# Search over biaxial strain in its plane for a chosen band gap of ZnWO4 (single layer)

Using PBEsol in Quantum ESPRESSO 7.5, I searched for the biaxial strain in its plane at which ZnWO4 (single layer) has a band gap of 3.38 eV, to within 0.01 eV. The available runs cover -1, 0, +1 and +2 % and nothing in between.

At 0 % the result is 3.50 eV.

That is too high, and one run does not tell me which way to go, so I try +1 % next. It gives 3.45 eV.

By a linear estimate from the last two runs, the target lies near +2.4 %. I run the closest available setting, +2 %, and get 3.39 eV.

That is close enough, so no further runs were needed.